At which share of Si replaced by Ga would the lattice parameter b of CaSi (Cmcm) come to 10.8360 Å, within 0.0050 Å? We answered this with MACE-MPA-0 runs in MACE 0.3.16. The available runs covered 0, 6.25, 12.5 and 25 % and no other settings.

Starting at 12.5 %, we obtained 10.7903 Å. The value was below the target, and the direction was not yet known, so we tried 25 % next. This gave 10.8389 Å. The value was within the tolerance, which ended the search. Interpolating between runs, exactly 10.8360 Å would have been reached at about 24.25 %.